Goal: a refractive index of 1.727 for Li2O (antifluorite), within 0.005, set by share of Li replaced by Na. All runs are PBEsol calculations in VASP. Permitted settings for the runs are 0, 37.5, 62.5, 75 and 100 %. Intermediate values are not available.

The search begins at 0 %, with a result of 1.719. The opening run at the end of the available range fell short of the target. With one side excluded, 37.5 % is tried next. It gives 1.742. Look at 0 % and 37.5 %. No other setting lies between them. The target of 1.727 falls between their results. But both results miss the tolerance. So the search ends with 0 % as the closest, at 1.719. Drawing a straight line between the two results gives about 13 %.